At what pressure does the change in volume per atom of TaCrAlC (P-3m1) reach -7.0 %, to within 0.3 %? This is answered with a series of MACE-MPA-0 calculations in MACE. Calculations can be carried out only at 5, 10, 15 and 20 GPa, so any answer is restricted to these settings.

The first run, at 5 GPa, gives -2.2 %. The first run used a setting at the end of the available range, and its result was too high. Only settings on one side therefore remain, and the next to try is 10 GPa, which gives -4.2 %.

A straight line through the last two runs reaches the target at about 17.0 GPa. The nearest available setting is 15 GPa, which gives -6.1 %. The change was in the right direction but too small, so we go further, to 20 GPa, which yields -7.8 %. The search ends without a match. Settings 15 GPa and 20 GPa are adjacent and bracket -7.0 %, yet both results fall outside the tolerance. Of the two, 20 GPa comes closest with -7.8 %, and linear interpolation places the target at roughly 17.6 GPa.

All runs from this workflow are summarised in the following table, in order of execution.

```
pressure (GPa),change in volume (%)
5,-2.2
10,-4.2
15,-6.1
20,-7.8
```